Our goal is to find, among 13 crystals that contain niobium, a crystal with a volume per atom of 17.0 Å³, to within 0.3 Å³. The volume per atom is calculated with PET-OMat-S in UPET 0.3.1, one candidate at a time. We don't have to calculate the mean atomic mass. It is already known for all candidates:

```json
[
  {"candidate": "TiTaNbN3 (P-6)", "mean atomic mass (u)": 60.62},
  {"candidate": "NbMoAs2 (P-6m2)", "mean atomic mass (u)": 84.67},
  {"candidate": "HfNbSi (Ima2)", "mean atomic mass (u)": 99.83},
  {"candidate": "Sr3Nb2S7 (C2/m)", "mean atomic mass (u)": 56.09},
  {"candidate": "NbMoSi2 (R-3m)", "mean atomic mass (u)": 61.26},
  {"candidate": "TaNbVC3 (P-6)", "mean atomic mass (u)": 60.14},
  {"candidate": "Nb4N3 (I4/mmm)", "mean atomic mass (u)": 59.09},
  {"candidate": "TaNbCr4C6 (Pmmm)", "mean atomic mass (u)": 46.16},
  {"candidate": "Nb3VO8 (Cmmm)", "mean atomic mass (u)": 38.14},
  {"candidate": "Y2TaNbO8 (Immm)", "mean atomic mass (u)": 48.30},
  {"candidate": "HfNb3 (P4/mmm)", "mean atomic mass (u)": 114.30},
  {"candidate": "TiNb3N2 (Imm2)", "mean atomic mass (u)": 59.10},
  {"candidate": "Nb4SiC3 (P6_3/mmc)", "mean atomic mass (u)": 54.47}
]
```

Among crystals that contain niobium, earlier results show that a higher mean atomic mass mostly comes with a larger volume per atom. This guides which candidate we try next. First up is HfNb3, with a volume per atom of 19.3 Å³. The result exceeds the target. The next choice, HfNbSi, has a lower mean atomic mass of 99.83 u and gives 17.5 Å³. The result exceeds the target, so a lower mean atomic mass is needed. NbMoAs2 has 84.67 u and gives 17.0 Å³. This result is close enough to 17.0 Å³, which makes it the crystal we were after.